**Searching crystals that contain germanium for a given volume per atom**

The task is to find, among 12 crystals that contain germanium, one with a volume per atom of 29.1 Å³ ± 0.7 Å³. The candidates are calculated one after another with PET-OMat-S in UPET 0.3.1.

The following table gives the known mean atomic mass of every candidate.

```
candidate     structure  mean atomic mass (u)
ZnGeAs2           I-42d                 71.96
Si4GeC5             I-4                 24.50
VWSi2Ge2           Amm2                 72.70
Si5GeP7N             Pm                 31.71
CoWGe             P-62m                105.13
Ge2SnTe3          P-3m1                107.80
Co4NiGe           P-6m2                 61.18
Mg2GeO4          spinel                 26.46
Zn4Si2GeSnN8         P1                 38.82
SiGe2SnO8          Cmm2                 35.00
TiVSi3Ge           C222                 42.62
Si2Ge3Sn3          P3m1                 78.77
```

The choice is guided by a trend seen in earlier results for crystals that contain germanium: where the mean atomic mass is higher, the volume per atom is mostly larger.

First, Si2Ge3Sn3 is calculated, with a volume per atom of 27.3 Å³. Since the value falls short of the target, we turn to a crystal with a higher mean atomic mass, CoWGe (105.13 u). Its result is 13.5 Å³. The result for CoWGe does not follow the rule of thumb, since it is further from the target. The mean atomic mass is only part of the picture, and the search goes on. A candidate with a higher mean atomic mass should bring the value up. The next one is Ge2SnTe3, whose mean atomic mass is 107.80 u, and it gives 28.9 Å³. This crystal is the one sought, and the search ends.